Searching crystals of three elements for a target minimum direct gap

This record follows a search through 9 crystals of three elements for a minimum direct gap of 0.6 eV, within 0.1 eV. Each candidate is calculated in turn with PBE, using SIESTA. The atomic positions and cell shapes were taken from a prior relaxation with r2SCAN.

Before the search, we already know the mean atomic mass of each candidate, as listed below.

| candidate | structure | mean atomic mass (u) |
|---|---|---|
| Zn2TeSe | Pm | 84.33 |
| SnSiO4 | Pnc2 | 35.13 |
| La3AlO6 | Cm | 53.97 |
| Mg5ZnTe6 | P31m | 79.38 |
| Rb2PdC2 | P-3m1 | 60.28 |
| AgGaS2 | I-42d | 60.43 |
| HfTiO4 | Pmmm | 48.39 |
| InAgS2 | I-42d | 71.70 |
| ScAlO3 | R-3 | 23.99 |

For crystals of three elements, earlier results suggest that a higher mean atomic mass usually comes with a smaller minimum direct gap, and the search follows this. Starting with AgGaS2, we obtain 1.2 eV. The result lies above the target, so the search moves to a higher mean atomic mass. InAgS2, at 71.70 u, gives 0.6 eV. That matches the target of 0.6 eV, so this crystal is the one sought.